The question is: what biaxial strain in the (100) plane brings the density of InSb (Immm) to 7.460 g/cm³, to within 0.006 g/cm³? The calculations use PET-OMAD-S in UPET. Only the following settings can be used in a run: -1.5, -1, -0.5 and 0 %.

Starting at -0.5 %, the calculation gives 7.417 g/cm³. At this point the result is too low. It is known that stretching a crystal usually lowers its density. Applying this, the next setting is -1.5 %, and the run gives 7.500 g/cm³. A straight line through the last two runs reaches the target at about -1.02 %. The nearest available setting is -1 %, and it gives 7.459 g/cm³. The result meets the target of 7.460 g/cm³ within the tolerance. The search stops here.